**Elastic constant C33 of PtS (P4_2/mmc) as a function of pressure**

At what pressure is the elastic constant C33 of PtS (P4_2/mmc) equal to 370.21 GPa, within 4.00 GPa? PBEsol calculations in Quantum ESPRESSO 7.5 give the answer. Runs are possible only at the following settings: 0, 2.5, 5, 7.5 and 10 GPa.

The first run, at 0 GPa, gives 328.98 GPa. Starting at the extreme setting left a value that is too low. Every remaining setting lies on one side. The next run uses 5 GPa and gives 369.36 GPa. This meets the target of 370.21 GPa within the tolerance, and the search ends after two runs.